Finding the pressure that gives ScGe3H3O6 (R3m) a chosen band gap

Using PBEsol in VASP 6.6.1, we vary the pressure for ScGe3H3O6 (R3m) until its band gap comes to 1.509 eV, within 0.010 eV. Keep in mind that runs can be done only at 0, 1.5, 3 and 6 GPa.

Our first run is at 3 GPa. It yields 1.622 eV. We are above the target and cannot yet tell which way to move, so we run at 6 GPa. The result is 1.516 eV. That is close enough to the target of 1.509 eV, and the search stops.